The biaxial strain in the (001) plane required for the minimum direct gap of Na2PtH6 (Fm-3m) to reach 4.142 eV, within a tolerance of 0.004 eV, is located by a series of rVV10 runs in Quantum ESPRESSO 7.5. No settings other than 0, +1, +2 and +3 % were available for the calculations.

The search is started at 0 %, where 4.196 eV is obtained.

The value from the first run at an extreme setting was found to be too high, which left settings on one side only. +2 % was taken next and gave 4.141 eV.

With this value, the target of 4.142 eV is reached within the tolerance after two runs, and the search was stopped.